Which of 13 crystals of the CsCl type has a maximum zone-centre phonon frequency without LO shift of 264 cm⁻¹, within 7 cm⁻¹? Candidates are calculated one after another with PBE in VASP.

The table lists the volume per atom for each candidate, known from earlier calculations.

| candidate | volume per atom (Å³) |
|---|---|
| CoRu | 12.493 |
| AlPd | 14.558 |
| CoSi | 10.792 |
| AlPt | 14.743 |
| CuW | 13.999 |
| EuMg | 31.983 |
| YZn | 22.932 |
| MnAu | 16.361 |
| InPb | 29.891 |
| HfSb | 22.279 |
| AgSn | 22.702 |
| MnFe | 11.102 |
| AlNi | 12.111 |

Within crystals of the CsCl type, earlier results link a larger volume per atom to a lower maximum zone-centre phonon frequency without LO shift in most cases, which guides the choice of candidates.

A first calculation, for HfSb, yields 126 cm⁻¹.

With the result too low, CoSi is chosen for its smaller volume per atom of 10.792 Å³. It returns 264 cm⁻¹.

Here the crystal that was looked for is found, and no further candidates are needed.